**Determination of the biaxial strain in the (110) plane required for a given density of CsKAgBiBr6 (F-43m)**

For CsKAgBiBr6 (F-43m), the biaxial strain in the (110) plane is sought at which the density equals 4.53 g/cm³ within a tolerance of 0.01 g/cm³. The calculations use PBEsol in SIESTA. At settings other than 0, +0.75, +1.5 and +2.25 %, no runs could be done.

A first run is made at 0 %. It gives 4.59 g/cm³. The current result is too high, and stretching a crystal usually lowers its density. This fixes the side on which the next setting is chosen. At +0.75 % the calculation gives 4.56 g/cm³. Drawing a straight line through the two most recent results gives an estimate of about +1.50 %. At the nearest available setting, +1.5 %, the value is 4.53 g/cm³. Since this value satisfies the tolerance, the search terminates after three runs.

The runs are summarized below in the order in which they were performed.

| strain (%) | density (g/cm³) |
|---|---|
| 0 | 4.59 |
| 0.75 | 4.56 |
| 1.5 | 4.53 |